### Finding a crystal with a given maximum zone-centre phonon frequency without LO shift among crystals of space group Pmm2

Here it is shown how one of 11 crystals of space group Pmm2 can be found with a maximum zone-centre phonon frequency without LO shift within 20 cm⁻¹ of 504 cm⁻¹. Each calculation is made with MACE-MPA-0 in MACE and covers a single candidate. Before the search is started, the mean atomic mass is known for every candidate, as shown below.

```
candidate	mean atomic mass (u)
Ru5Re3	133
Zr2HfTa3N6	82
Hf2TiVSi4	71
AlGa3Bi3As	117
TaVN2	65
Nb7MoN8	54
Ba2Ti2SO5	48
Zr3Ti4MoSi8	49
Ba2SrTi3O9	43
TiTaCo5Ru	78
Ca2ScTaO6	40
```

The choice of candidates can be guided by earlier results for crystals of space group Pmm2. In those, the maximum zone-centre phonon frequency without LO shift was mostly lower when the mean atomic mass was higher. The search is started with AlGa3Bi3As. Its maximum zone-centre phonon frequency without LO shift comes out as 274 cm⁻¹. This result is too low, so a crystal with a lower mean atomic mass is chosen next: Zr2HfTa3N6, whose mean atomic mass is 82 u. It gives 516 cm⁻¹. The crystal that was sought has thus been found.